Calculations with MACE-MPA-0+D3(BJ) in MACE are carried out at several settings of biaxial strain in the (001) plane in order to determine where the volume per atom of Si5GeN8 (Pm) reaches 10.921 Å³, within 0.010 Å³. Calculations are available only at the following settings: 0, +0.75, +1.5 and +2.25 %.

An initial calculation at 0 % yields 10.726 Å³.
At this stage the result is too low. It is known that stretching a crystal usually gives it more volume. The search therefore moves to +1.5 %, where the calculated value is 10.925 Å³.
This is sufficiently close to 10.921 Å³, and the search concludes at this point.
By interpolation between the runs, exactly 10.921 Å³ corresponds to a setting of approximately +1.470 %.